We want to find the pressure at which SiO2 (rutile) has a volume per atom of 7.990 Å³, give or take 0.010 Å³. To find it, we run PET-OMat-S calculations in UPET 0.3.1. The available settings are limited to 0, 2, 4 and 8 GPa.

We start at 0 GPa and get 8.046 Å³. Our current value is too high, and pressure lowers the volume per atom. The search therefore moves to 2 GPa, which gives 7.985 Å³.

This is close enough to the target, and no further runs are needed. An interpolation between the runs puts exactly 7.990 Å³ at about 1.84 GPa.